Screening crystals that contain cadmium by minimum direct gap

Among 10 crystals that contain cadmium, which one has a minimum direct gap of 0.22 eV (within 0.04 eV)? We compute candidates singly with PBEsol in Quantum ESPRESSO 7.5. We start from the mean nearest-neighbour distance of the candidates, which earlier calculations provide and the following table shows.

```
candidate	mean nearest-neighbour distance (Å)
CdTe (R3m)	2.82
Zn2CdHgTe4 (R3m)	2.69
Cd3HgTe4 (Cm)	2.82
Mg2Cd2Te3Se (Fmm2)	2.68
MgCd2Te2Se (P3m1)	2.71
CdSiAsP (I2_12_12_1)	2.36
CdSnF6 (R-3)	2.01
ZnCd3Se2S2 (Cm)	2.45
In2CdSe4 (I-4)	2.61
TiCdN2 (R-3m)	2.17
```

Earlier results on crystals that contain cadmium guide the search. In that group, crystals whose mean nearest-neighbour distance is larger mostly have a smaller minimum direct gap.

A first calculation for TiCdN2 yields 1.14 eV. The value lies above the target, so the next candidate has a larger mean nearest-neighbour distance: ZnCd3Se2S2 at 2.45 Å, giving 0.83 eV. We need a larger mean nearest-neighbour distance and take In2CdSe4, with 2.61 Å. It returns 0.83 eV. Too high, so we turn to a larger mean nearest-neighbour distance and pick Cd3HgTe4 (2.82 Å). The result is 0.20 eV. This meets the target 0.22 eV, so this crystal is the one we look for. The search ends after four runs.